The strain normal to the plane of Ni2SiGe (Pmc2_1) as a function of biaxial strain in the (010) plane: work so far

We want to find the biaxial strain in the (010) plane at which the strain normal to the plane of Ni2SiGe (Pmc2_1) comes to 1.0 %, to within 0.1 %, using PBEsol calculations in SIESTA 5.4.2. The available settings are -1, -0.5, +0.5 and +1 %, and any answer must come from this list.

The search begins at +1 %, with a result of -1.0 %. Our current value was too low. Physics helps here: a crystal that is stretched in a plane usually gets thinner across it. That fixes the side of the next setting, +0.5 %, and the run there gave -0.5 %. A linear estimate from the two most recent runs gives about -1.00 %. The nearest available setting is -1 %, which yields 1.1 %. That meets the target of 1.0 % within the tolerance, which ends the search after three runs.